This section follows a search through 11 crystals that contain nitrogen for a density of 12.708 g/cm³, with a tolerance of 0.300 g/cm³, where each candidate was calculated in turn with PET-OMat-S in UPET.

Known values of the mean atomic mass for all candidates are collected in the following table.

```
candidate,structure,mean atomic mass (u)
Ta2VRu2N5,P-6m2,69
TaNbAl2N4O2,P1,42
Li2HfN2,P-3m1,44
TaCrN2,P4/mmm,65
Hf2TiMoN4,I4/mmm,70
Y2Sc3AlN6,C2/m,35
Sc2HfN3,P-3m1,52
ZrHfNbN3,I4mm,67
RuWN2,P6_3/mmc,78
Zr2HfTi5N4,Amm2,55
Sc2AlN3,Cmc2_1,26
```

Earlier results for crystals that contain nitrogen show that those with a higher mean atomic mass mostly have a higher density, and this guided the choice of candidates. For Sc2AlN3, the first candidate, the calculated density is 3.514 g/cm³. The value is too low, which points to a crystal with a higher mean atomic mass, and RuWN2, whose mean atomic mass is 78 u, yields 12.731 g/cm³. This is the crystal the search was looking for, so no further candidates were examined.